A search over the biaxial strain in the (001) plane for a target density in SrW2O6 (C2/m)

Here I looked for the biaxial strain in the (001) plane that gives SrW2O6 (C2/m) a density of 7.445 g/cm³, allowing a deviation of 0.007 g/cm³. All runs used HISS+SOC in the unnamed code. One thing to be aware of is that the setting cannot be varied freely. Runs are possible at -1.5, -1, -0.5 and 0 % and at no other values.

At -1.5 %, the starting point, the result is 7.487 g/cm³. The current result is too high, and stretching a crystal usually lowers its density. Putting those two together, the next setting to try was -1 %. It gave 7.444 g/cm³.

That is within the tolerance, so the search stops here. To hit 7.445 g/cm³ exactly, interpolation between the runs suggests a setting near -1.012 %.